**Finding a crystal with a set density of states near the Fermi level among crystals that contain sulfur**

Out of 14 crystals that contain sulfur, we want the one with a density of states near the Fermi level of 0.24 states/eV per atom within 0.01 states/eV per atom. The density of states near the Fermi level comes from PBEsol calculations in GPAW 26.7.0 with local orbitals, done candidate by candidate. Keep in mind that the geometries were taken from an r2SCAN relaxation done beforehand. The candidates and their known mean atomic mass are listed in the table below.

```json
[
  {"candidate": "In2GeTe2S2 (Imm2)", "mean atomic mass (u)": 88.8},
  {"candidate": "ZrTiS4 (R-3m)", "mean atomic mass (u)": 44.6},
  {"candidate": "ZnCu2PbS4 (I-4)", "mean atomic mass (u)": 66.0},
  {"candidate": "ZnPbSeS (P4/mmm)", "mean atomic mass (u)": 95.9},
  {"candidate": "ZnS (rock salt)", "mean atomic mass (u)": 48.7},
  {"candidate": "ScP2S4I (P4/mmm)", "mean atomic mass (u)": 45.3},
  {"candidate": "HgPbSeS (P4/mmm)", "mean atomic mass (u)": 129.7},
  {"candidate": "Cu2HgPbS4 (I-42m)", "mean atomic mass (u)": 82.9},
  {"candidate": "ScSb2S4I (P4/mmm)", "mean atomic mass (u)": 68.0},
  {"candidate": "ZnCu2PbS4 (I-42m)", "mean atomic mass (u)": 66.0},
  {"candidate": "ScBi2S4I (P4/mmm)", "mean atomic mass (u)": 89.8},
  {"candidate": "ScS (rock salt)", "mean atomic mass (u)": 38.5},
  {"candidate": "ZrSiS4 (R-3m)", "mean atomic mass (u)": 41.3},
  {"candidate": "Fe2S3 (R-3c)", "mean atomic mass (u)": 41.6}
]
```

Among crystals that contain sulfur, a higher mean atomic mass mostly goes with a lower density of states near the Fermi level, according to earlier results. This tells us where to look first. We start with ScBi2S4I, which gives 0.16 states/eV per atom. Below target, so we go to ScSb2S4I, whose mean atomic mass is lower at 68.0 u. Result: 0.23 states/eV per atom. This is within the tolerance, so the search ends with this crystal after two runs.